For TiO2 (P4_2/mnm), the biaxial strain in the (100) plane was sought at which the volume per atom equals 10.43 Å³ to within 0.02 Å³, using VASP 6.6.1 with PBEsol. Of all conceivable settings, runs are possible only at -2.4, -1.2, 0, +1.2 and +2.4 %.

The search was started at -1.2 %, where a value of 10.26 Å³ was obtained. As the result is too low and stretching a crystal usually gives it more volume, the search was moved accordingly. With +1.2 %, 10.44 Å³ was obtained. The target of 10.43 Å³ is thereby met within the tolerance, and the search was stopped.